Aim of this series: pick out, from 13 crystals that contain phosphorus, a crystal with a Debye temperature of 418 K within 20 K, calculating one candidate at a time with PBEsol in the unnamed code.

The volume per atom of each candidate was already known from earlier calculations:

```
candidate,structure,volume per atom (Å³)
B6PN5,Cm,6.8
B5SbAsP3,R3m,13.2
Al2Ga4As3P3,P3m1,21.4
Al2GaAsP2,Cm,21.1
Zn3In3As2PTe3,Cm,27.6
Ga3SbAsP,Imm2,23.6
Ga2InBi2P,P3m1,29.5
AlGaSbP,P222_1,24.3
NaCdP,P6_3mc,25.1
B3AsPN,P3m1,10.4
AlPSe2S2,C2,23.8
Al5SbAs2P2,Imm2,23.0
AgSi2P3,Cm,19.1
```

Previous results for crystals that contain phosphorus had shown that the Debye temperature was mostly lower where the volume per atom was larger. This was used to pick candidates.

Started with B3AsPN, which gave 783 K. Too high, so a crystal with a larger volume per atom was taken next: B5SbAsP3 (volume per atom 13.2 Å³). It gave 732 K. The last result was above the target. Next was Al2GaAsP2, chosen for its larger volume per atom of 21.1 Å³, and it gave 437 K. That matched the target of 418 K within the tolerance, and the search among crystals stopped here.